Finding the biaxial strain in the (001) plane that gives Ta2Ru9W (P4/mmm) a chosen density

Calculations with SevenNet-0 in SevenNet 0.13.0 seek the biaxial strain in the (001) plane at which the density of Ta2Ru9W (P4/mmm) equals 13.569 g/cm³, within 0.004 g/cm³. Calculations are available only at -1, -0.5, 0, +0.5 and +1 %.

The first run, at 0 %, gives 13.544 g/cm³. The last result was too low. In general, stretching a crystal usually lowers its density. This led to -0.5 % as the next setting, with a result of 13.567 g/cm³. The result lies within the tolerance. No further runs were needed.